Using PBEsol in GPAW, we search for the strain along [1-100] under uniaxial stress that brings the volume per atom of MoN (NiAs type) to 9.763 Å³, accepting any result within 0.006 Å³. We can run the calculation at -0.75, 0, +0.75 and +1.5 %, but not at settings between these values.

At +1.5 %, the starting point, the result is 9.832 Å³. Our current value was too high. Physics helps here: stretching a crystal usually gives it more volume. That fixes the side of the next setting, +0.75 %, and the run there gave 9.796 Å³. A straight line through the last two runs reaches the target at about +0.06 %. The nearest setting available is 0 %, and it gives 9.759 Å³. This lies close enough to the target value of 9.763 Å³, so no further runs are needed.